To find the strain along [010] under uniaxial stress at which Na3Sb (Pmm2) has a mean nearest-neighbour distance of 3.2680 Å (within 0.0020 Å), I did a series of r2SCAN runs with VASP. Bear in mind that the only settings available for runs are 0, +0.8, +1.6 and +2.4 %.

At 0 %, the starting point, the result was 3.2541 Å. So far the value had come out too low. As stretching a crystal usually moves its atoms apart, the sensible next step was +1.6 %, and that run gave 3.2721 Å. The target lies between the results at 0 % and +1.6 %, so the next run was at +0.8 %, in between. It gave 3.2631 Å. None of the available settings gets within the tolerance. The target of 3.2680 Å sits between the results for +0.8 % and +1.6 %, adjacent settings, and the better of them is +1.6 % with 3.2721 Å. A linear interpolation suggests the target would be reached at about +1.24 %.